We want the strain along [100] under uniaxial stress at which Si3SnO8 (Cmmm) has a band gap of 3.269 eV, within 0.009 eV. The calculations for this are done with PBEsol in VASP 6.6.1. The available settings are -1.2, 0, +1.2 and +2.4 %, and runs can only be done at these values.

For a start, we try 0 %, which gives 3.325 eV.

The result is too high, but a single run does not show which way to move. A second run at −1.2 % gives 3.380 eV.

The linear estimate from the last two runs is about +1.2 %. The closest setting we can use is +1.2 %, which gives 3.265 eV.

That is close enough to the target of 3.269 eV, so the search stops here after three runs.

The runs described so far are gathered in the table below, from first to last.

```
strain (%)  band gap (eV)
0                   3.325
−1.2                3.380
1.2                 3.265
```